# The density of states near the Fermi level of crystals that contain aluminium and the search for a target value

The question was which of 8 crystals that contain aluminium would reach a density of states near the Fermi level of 0.451 states/eV per atom, to within 0.009 states/eV per atom. To answer it, the density of states near the Fermi level was calculated for one candidate after another with HISS+SOC, using the unnamed plane-wave code.

Before the search, the volume per atom of each candidate was collected from earlier calculations:

\begin{tabular}{lrr}
\hline
candidate & structure & volume per atom (Å³) \\
\hline
NbAlN2 & P3m1 & 11.736 \\
TiTaAlC & P6\_3mc & 13.763 \\
TaAl3 & I4/mmm & 15.533 \\
ZrTaAlC & P6\_3mc & 15.423 \\
AlWN2 & P3m1 & 10.860 \\
AlRu & CsCl type & 13.007 \\
TaAlMoC & P6\_3mc & 13.489 \\
TaAlN & P4/nmm & 13.205 \\
\hline
\end{tabular}

Since earlier results for crystals that contain aluminium mostly paired a larger volume per atom with a lower density of states near the Fermi level, this was used to decide which candidate to try.

The first calculation was for ZrTaAlC, and the result was 0.256 states/eV per atom.

Because the result was too low, the search turned to a smaller volume per atom. TaAlN, with a volume per atom of 13.205 Å³, gave 0.230 states/eV per atom.

Contrary to the rule of thumb, the result for TaAlN was further from the target. So the volume per atom was not all that counted, and I carried on with the search. Since the result was below the target, I moved to a smaller volume per atom and took NbAlN2 (11.736 Å³). This gave 0.372 states/eV per atom.

A linear estimate based on the last two results gave a volume per atom of about 10.919 Å³. The closest remaining candidate, AlWN2 at 10.860 Å³, gave 0.447 states/eV per atom.

This was the crystal that was being looked for, so the search ended.